The task is to find, among 9 crystals that contain indium, a crystal whose volume per atom is 12.3 Å³ to within 0.5 Å³. I run LDA calculations in VASP 6.6.1 for one candidate after another. I do not need to calculate the mean atomic mass. It is known for all candidates and listed here.

```
candidate   structure  mean atomic mass (u)
Al2GaInSe6         Cm                  71.2
Sc5InN6         P-3m1                  35.3
In2AgBi        P4/mmm                 136.6
InBi2N3         P-3m1                  95.8
InP          wurtzite                  72.9
In4CuPd        P4/mmm                 104.9
ScIn3N4            Cm                  55.7
ScInCu2O4        P2/m                  43.9
InAlN2         Pmn2_1                  42.5
```

Earlier results on crystals that contain indium link a higher mean atomic mass to a larger volume per atom in most cases, and I rely on that when picking candidates.

I begin the search with In2AgBi and obtain a volume per atom of 23.4 Å³. Too high, so the next candidate should have a lower mean atomic mass. I pick InP, with 72.9 u, which gives 24.8 Å³. For InP the result went against the rule of thumb and away from the target. This tells me that more than the mean atomic mass matters, and I go on with the search. Since the value is too high, I choose a crystal with a lower mean atomic mass, namely InAlN2 at 42.5 u. Its result is 12.5 Å³. That matches the target of 12.3 Å³, and I stop after three runs.